This page tracks a search through 10 crystals that contain tantalum for a density of states near the Fermi level of 1.185 states/eV per atom within 0.020 states/eV per atom, with each candidate calculated separately in the unnamed plane-wave code at the PBEsol level.

From previous calculations we already know the volume per atom of each candidate. These values are listed here.

| candidate | structure | volume per atom (Å³) |
|---|---|---|
| Ta3Cu2 | I4/mmm | 15.3 |
| TiTaW2 | P4/mmm | 16.1 |
| TaAlNiCu | P4mm | 13.2 |
| TaIrWMo | F-43m | 15.6 |
| Ta3Pb | Pm-3n | 18.7 |
| TaNb3 | Fm-3m | 17.6 |
| TaCrN2 | I4mm | 10.9 |
| TaGe | zinc blende | 24.1 |
| TaNb2W | F-43m | 17.0 |
| TaNbN | P3m1 | 13.3 |

The choice is guided by a pattern seen in earlier results for crystals that contain tantalum: a larger volume per atom mostly comes with a higher density of states near the Fermi level.

The first candidate is TaNb3, and its density of states near the Fermi level comes out as 1.441 states/eV per atom. The target lies below this value. The next crystal should have a smaller volume per atom, and TaIrWMo, at 15.6 Å³, is chosen. Its result is 1.014 states/eV per atom. Drawing a straight line through the two latest results suggests a volume per atom of roughly 16.4 Å³. The closest remaining crystal is TiTaW2, at 16.1 Å³, which yields 1.192 states/eV per atom. This is the crystal we were looking for, so the search ends here, after three runs.